Which of 16 crystals of three elements has a shear modulus of 35.78 GPa, within 4.00 GPa? Candidates are calculated one at a time with PBEsol in GPAW.

Earlier calculations give the mean nearest-neighbour distance of each candidate:

```
candidate         structure  mean nearest-neighbour distance (Å)
LaScO3                P-6m2                               2.2083
Li3NbTe4              P-43m                               2.6689
AlAuTe2               I-42d                               2.6592
Ti3AuC                Pm-3m                               2.2404
AlGa2As3               Imm2                               2.4606
YInN2                P4/mmm                               2.3806
Al8BiAs7               Pmm2                               2.4758
LiMg2Ag3              P-3m1                               2.7794
CuAgS                  Cmcm                               2.3038
CsPbBr3    cubic perovskite                               3.1742
In3Br2Cl              P-6m2                               3.1790
CdZnS2                  R3m                               2.3702
LuZnSn         half-Heusler                               2.7802
Hg3Te2S               I-4m2                               2.7037
Li2AgPb               F-43m                               2.8725
Ca3SbCl3              Pm-3m                               2.9426
```

Among crystals of three elements, earlier results show that a larger mean nearest-neighbour distance mostly goes with a lower shear modulus. This guides the choice of candidates. Run 1: CuAgS, giving 17.09 GPa. This is too low, so the next candidate has a smaller mean nearest-neighbour distance: LaScO3, with 2.2083 Å. It gives 37.72 GPa. This is the crystal being looked for. The search ends after two runs.